Our aim is a crystal with an ionisation energy of 5.52 eV, within 0.03 eV, among 12 single layers. We calculate candidates one after the other with PBE in PySCF. All structures have already been relaxed with r2SCAN, and we use them as they are. For each candidate, the band gap is already known from earlier calculations:

```
candidate    band gap (eV)
InBr3                  3.1
Bi2Se3                 0.9
InI3                   1.9
PtSnS4                 1.3
SnSe2                  0.8
Bi2S3                  1.1
Bi2Sb4Se9              0.5
Bi2Sb4TeSe8            0.6
HfPtS4                 1.0
HfPt2SnS8              1.1
Bi2Te3                 0.9
PtSe2                  1.4
```

The choice follows a trend from earlier results for single layers: where the band gap is larger, the ionisation energy is mostly higher.

The first candidate is InI3, and its ionisation energy comes out at 6.35 eV. The last value lies above the target, so the next candidate needs a smaller band gap. We choose SnSe2 (0.8 eV), which gives 6.21 eV. To bring the value down, we take Bi2Sb4Se9, a crystal with a smaller band gap of 0.5 eV. The result is 5.50 eV. This crystal meets the criterion, and the search closes.